### Search over pressure for a wanted density of W3Mo5N8 (P3m1)

Sought: the pressure at which W3Mo5N8 (P3m1) has a density of 11.81 g/cm³, within 0.01 g/cm³. Calculations with r2SCAN in VASP. Calculations can be run at 0, 2, 4 and 6 GPa and at no other settings.

Starting at 0 GPa, the result is 11.75 g/cm³. It is known that pressure raises the density. With the value too low, this favours 2 GPa, which gives 11.81 g/cm³. That matches 11.81 g/cm³ within tolerance, and the search stops here, after two runs.